The aim was to find the pressure that brings the band gap of MgSnO2 (P4mm) to 1.113 eV, within 0.050 eV. The calculations used LDA (VWN) in FLEUR MaX-R8.1. Structural relaxation was carried out earlier with a separate method, PBE+D3(BJ). Calculations are available only at 0, 2, 4 and 8 GPa.

We started at 0 GPa and obtained 1.466 eV. The search began at an extreme setting. That run gave a value above the target. All remaining candidates therefore lie on one side. The next run, at 4 GPa, gives 0.895 eV. A linear estimate from the last two runs places the target near 2.5 GPa. We used the nearest available setting, 2 GPa, and obtained 1.144 eV. This lies within the tolerance of the target value. No further runs are needed.